Our target is a volume per atom of 21.969 Å³ for MgSc7 (P-6m2), within 0.070 Å³, and the setting to vary is the biaxial strain in the (0001) plane. Each run is an LDA calculation in VASP 6.6.1. The choice is limited, as the calculations can be carried out only at -2.4, -1.2, 0, +1.2 and +2.4 %.

Starting at +2.4 %, we obtain 23.127 Å³. At this point the value is too high. It is well established that stretching a crystal usually gives it more volume, so +1.2 % is the sensible next step. It gives 22.730 Å³. The linear estimate from the two latest runs is about −1.1 %. Running at −1.2 %, the nearest possible setting, gives 21.995 Å³. That is within the tolerance, so the search stops here.